Biaxial strain in the (0001) plane needed for a target effective hole mass of Mo2Se3S (P-6m2)

Which biaxial strain in the (0001) plane brings the effective hole mass of Mo2Se3S (P-6m2) to 1.36 mₑ, within 0.01 mₑ? Calculations with PBE+D3(BJ), done in GPAW 26.7.0, settle this. Only the settings -1.5, -1, -0.5 and 0 % can be computed.

Start at -0.5 %. The run gives 1.18 mₑ. Too low. With one run, the way to go is unclear. The second run, at -1.5 %, gives 1.36 mₑ. This is close enough. The search stops.